For InCuO2 (R-3m), we search for the share of In replaced by Sc that yields a band gap of 3.448 eV within 0.090 eV, running HSE06 calculations in the unnamed code. Runs are available at 0, 33.3, 66.7 and 100 % and at no other settings.

We begin at 100 % and obtain 3.631 eV.

With the first run at the edge of the range and its value too high, every remaining candidate lies on one side. The search turns to 33.3 % and obtains 2.427 eV.

The results at 33.3 % and 100 % fall on either side of the target. A run at 66.7 %, in between, gives 3.191 eV.

Neither 66.7 % nor 100 % brings the result within the tolerance, although the target of 3.448 eV lies between their values. The search therefore reports 100 % as the closest, with 3.631 eV, and estimates from a straight line between the two that the target lies at about 86 %.

The next table sets out each of these runs in the order in which they were performed.

| share replaced (%) | band gap (eV) |
|---|---|
| 100 | 3.631 |
| 33.3 | 2.427 |
| 66.7 | 3.191 |